**Finding the strain along [0001] under uniaxial stress that gives Hf4CN3 (R-3m) a chosen volume per atom**

Here the task is to find the strain along [0001] under uniaxial stress that brings the volume per atom of Hf4CN3 (R-3m) to 11.610 Å³, with a tolerance of 0.008 Å³. The runs are done with PBEsol in VASP. Runs are possible at 0, +1, +2 and +3 %, and at no other settings.

My first calculation is at 0 %. It gives 11.559 Å³. Since the value is too low and stretching a crystal usually gives it more volume, I shift to +1 %. The result there is 11.613 Å³. That is within the tolerance, so I stop here. An interpolation between the runs puts the exact value of 11.610 Å³ at about +0.94 %.